# Selecting from crystals that contain zirconium by effective hole mass

We searched 10 crystals that contain zirconium for an effective hole mass of 0.35 mₑ within 0.02 mₑ, calculating one candidate at a time with r2SCAN+D3(BJ) in the unnamed code. From earlier calculations, the candidates have the following band gaps:

```
candidate           band gap (eV)
Zr2HfSe2S4 (Cm)               1.0
ZrHf2GeO8 (R3m)               2.8
KZr2BiO6 (C2/m)               3.4
SrZrAl2O6 (P4/mmm)            2.1
ZrHfSn4Se4S8 (Cm)             0.9
Zr3HfSe8 (P-4m2)              0.7
ZrHf2Se2S4 (Cm)               1.0
Zr3HfS8 (P-4m2)               1.2
Zr2SeS3 (Cm)                  1.0
Zr3PtSe8 (P-3m1)              0.5
```

Earlier results for crystals that contain zirconium show that those with a larger band gap mostly have a larger effective hole mass, which guides the choice. First up is ZrHf2GeO8: 1.10 mₑ. Too high. Next is Zr3PtSe8, with the smaller band gap of 0.5 eV, giving 0.32 mₑ. By a straight line through the last two results, the target lies at a band gap of about 0.6 eV. The closest remaining crystal, Zr3HfSe8 (0.7 eV), gives 0.31 mₑ. With Zr3HfSe8, the value went the wrong way, which shows that the band gap is not the only factor. We go on. Since the value is too low, we pick ZrHfSn4Se4S8 with its larger band gap (0.9 eV) and obtain 0.36 mₑ. This lies close enough to the target of 0.35 mₑ, which makes this crystal the answer.